### Adjusting pressure to reach a set minimum direct gap in AlGa2BN4 (Cm)

This search looked for the pressure that brought the minimum direct gap of AlGa2BN4 (Cm) to 1.87 eV, with a tolerance of 0.01 eV, using PBE in GPAW 26.7.0. These calculations started from structures that had already been relaxed with rVV10. Only the settings 0, 1.5, 3, 4.5 and 6 GPa were available for the runs.

The first run, at 0 GPa, gave 2.01 eV. A value that was too high came from the first run, which had used the setting at the end of the range. The search therefore continued with 3 GPa on the only side left, and this run gave 1.95 eV. A linear estimate from the last two runs put the target at about 7.0 GPa, so the next run was made at the nearest available setting, 6 GPa. It gave 1.87 eV. This value was accepted as within the tolerance, which ended the search.